# Which of the crystals of four elements has the wanted density

We look among 12 crystals of four elements for one with a density of 7.07 g/cm³, within 0.20 g/cm³. The density is calculated with PET-MAD-S 1.6 in UPET, one candidate after another. The table below gives the mean atomic mass of each candidate, which is known beforehand.

```
candidate           mean atomic mass (u)
Sr2HfRuO6 (P4/mbm)                  55.1
CdMoSiO6 (P312)                     36.9
Hf2NbVN4 (P-6m2)                    69.6
Mg2AlAgS4 (I-42m)                   39.0
Cd3Pb3B2C2 (P-6m2)                 100.4
YAl2GaN4 (P-42m)                    33.6
Cs2NaYF6 (Fm-3m)                    49.2
K2AgWBr6 (Fm-3m)                    84.9
RbYCdN2 (P222)                      63.0
ScGeBiTe4 (I-4m2)                  119.6
Li2TaNbO6 (C2)                      38.4
ScAl2GaN4 (P-42m)                   28.1
```

For crystals of four elements, earlier results indicate that the density is mostly higher where the mean atomic mass is higher. The choice of candidates follows this trend.

For ScAl2GaN4, the first candidate, the calculation yields 4.01 g/cm³.

To raise the value, the next candidate is Hf2NbVN4, with a higher mean atomic mass, namely 69.6 u. Its result is 10.96 g/cm³.

If the value changed linearly with the mean atomic mass, the target would lie at about 46.4 u. Of the candidates still open, Cs2NaYF6 (49.2 u) is the closest, and it gives 4.45 g/cm³.

From a straight line through the two latest results, the target should be near a mean atomic mass of 57.4 u. The nearest candidate left is Sr2HfRuO6, at 55.1 u, with a result of 7.15 g/cm³.

With 7.15 g/cm³, Sr2HfRuO6 lies within the tolerance, and the search ends after four runs.